Searching among crystals of four elements for a chosen mean nearest-neighbour distance

Here we search among 10 crystals of four elements for a crystal with a mean nearest-neighbour distance of 2.734 Å, give or take 0.030 Å. Each candidate is calculated separately with BEEF-vdW in VASP.

We already know the mean atomic mass for all candidates, and it is listed below.

| candidate | mean atomic mass (u) |
|---|---|
| Sr2SiGeO6 (Pmma) | 37.2 |
| MgZnTeSe (Cc) | 74.1 |
| HfTaVN3 (P-6) | 75.4 |
| FeCoPtMo (P4/nmm) | 101.5 |
| Cu4GeSnTe6 (Cm) | 100.9 |
| TiAlWMo (P4mm) | 88.7 |
| Ti2CoRuSb2 (R3m) | 83.2 |
| ZnCdC2N4 (P-3m1) | 32.2 |
| TiTaAlC (P6_3mc) | 67.0 |
| TaNb2Al7Ni2 (Cm) | 56.1 |

A helpful pattern comes from earlier results for crystals of four elements: when the mean atomic mass is higher, the mean nearest-neighbour distance is mostly larger too. We use this to decide where to look.

For MgZnTeSe, the first candidate, the result is 2.590 Å. To bring the value up toward the target, we pick a crystal with a higher mean atomic mass, namely Ti2CoRuSb2 with 83.2 u. It yields 2.574 Å. For Ti2CoRuSb2 the rule of thumb fails, since the value moved away from the target. We keep in mind that the mean atomic mass is not all that counts and continue. To bring the value up toward the target, we pick a crystal with a higher mean atomic mass, namely TiAlWMo with 88.7 u. It yields 2.733 Å. With this result we have found the crystal we were after, and no further calculations are needed. In total, the search for 2.734 Å took three runs.